## Finding the biaxial strain in the (001) plane that gives Si5Sn (P2_1/m) a chosen volume per atom

Our task is to find the biaxial strain in the (001) plane at which Si5Sn (P2_1/m) has a volume per atom of 21.6 Å³, within 0.1 Å³. Calculations with LDA, run in VASP 6.6.1, will answer it. The choice is restricted to -2, -1, 0, +1 and +2 %, since these are the only settings at which a run can be made.

At −2 %, the starting point, the result is 21.3 Å³. So far the value is too low. Physics gives a clear hint here: stretching a crystal usually gives it more volume. Following that hint, we move to 0 % and obtain 21.9 Å³. By a straight-line estimate from the two latest runs, we need about −1.0 %. The closest setting is −1 %, which gives 21.6 Å³. This meets the tolerance, and no further runs are needed.

For reference, every run from the steps above is collected in the following table, in the order in which it was made.

| strain (%) | volume per atom (Å³) |
|---|---|
| −2 | 21.3 |
| 0 | 21.9 |
| −1 | 21.6 |